# The pressure at which TiTaNbRu3 (Pmm2) reaches a target lattice parameter a

For TiTaNbRu3 (Pmm2), we search for the pressure that gives a lattice parameter a of 3.0218 Å within 0.0010 Å. The calculations use PBEsol in the unnamed code. Calculations are possible at 0, 2, 4 and 8 GPa and at no intermediate or further settings.

Our first run uses 2 GPa and returns 3.0418 Å. The value so far is too high. Since pressure usually shortens the lattice parameters, the next run moves to 8 GPa, which gives 3.0223 Å. The value falls within the tolerance, and the search concludes here.